**On locating a prescribed band gap among crystals that contain indium**

The following question is considered: which of 10 crystals that contain indium has a band gap of 2.09 eV, within 0.04 eV? The band gap is obtained with PBEsol in the unnamed code, one candidate after another.

Earlier calculations provide the volume per atom for every candidate. These values are collected in the following table.

```json
[
  {"candidate": "In3Se", "structure": "Cu3Au type", "volume per atom (Å³)": 25.4},
  {"candidate": "TlInTe2", "structure": "I4/mcm", "volume per atom (Å³)": 31.5},
  {"candidate": "GaInN2", "structure": "P3m1", "volume per atom (Å³)": 13.4},
  {"candidate": "In5AgSe8", "structure": "P-42m", "volume per atom (Å³)": 27.8},
  {"candidate": "Al3InN4", "structure": "Pm", "volume per atom (Å³)": 11.6},
  {"candidate": "AlGaInBAs4", "structure": "P1", "volume per atom (Å³)": 21.6},
  {"candidate": "InMo3Se3", "structure": "P6_3/m", "volume per atom (Å³)": 21.3},
  {"candidate": "In2CdO4", "structure": "spinel", "volume per atom (Å³)": 13.9},
  {"candidate": "In2Sb", "structure": "P6_3/mmc", "volume per atom (Å³)": 26.2},
  {"candidate": "In2Se3", "structure": "P-3m1", "volume per atom (Å³)": 25.8}
]
```

Earlier results for crystals that contain indium show that those with a larger volume per atom mostly have a smaller band gap. This is used to guide the choice of candidates.

For the first candidate, In5AgSe8, the calculation gives 0.00 eV. To raise the result, a crystal with a smaller volume per atom is required, and Al3InN4, with 11.6 Å³, is selected. It gives 2.08 eV. The target of 2.09 eV is met within the tolerance, and the search among the crystals ends here.